Search among 9 crystals that contain indium for a lattice thermal conductivity at 300 K of 3.6 W/(m K), within 0.9 W/(m K). Method: PBEsol in the unnamed code, one candidate per run. The transverse speed of sound of each candidate is known from earlier calculations:

| candidate | structure | transverse speed of sound (km/s) |
|---|---|---|
| Al3GaIn2Sb6 | P3m1 | 2.2 |
| InCuSe2 | P3m1 | 1.8 |
| GaIn2Bi3 | I-4m2 | 1.4 |
| Ga3In2N5 | R3m | 3.4 |
| In6Sb2AsP3 | P3m1 | 2.1 |
| Ga3In2P5 | R3m | 3.1 |
| GaIn2As2P | I-4m2 | 2.5 |
| Al2In2SbP3 | Amm2 | 2.8 |
| AlGa2In2Sb5 | I-4m2 | 2.2 |

Guide for the choice: in earlier results on crystals that contain indium, those with a higher transverse speed of sound mostly had a higher lattice thermal conductivity at 300 K.

First candidate: In6Sb2AsP3. Its lattice thermal conductivity at 300 K is 8.3 W/(m K). Too high. Next is InCuSe2, with the lower transverse speed of sound of 1.8 km/s, giving 4.8 W/(m K). A candidate with a lower transverse speed of sound should bring the value down. The next one is GaIn2Bi3, whose transverse speed of sound is 1.4 km/s, and it gives 3.0 W/(m K). This meets the target. Result: GaIn2Bi3, 3.0 W/(m K), after three runs.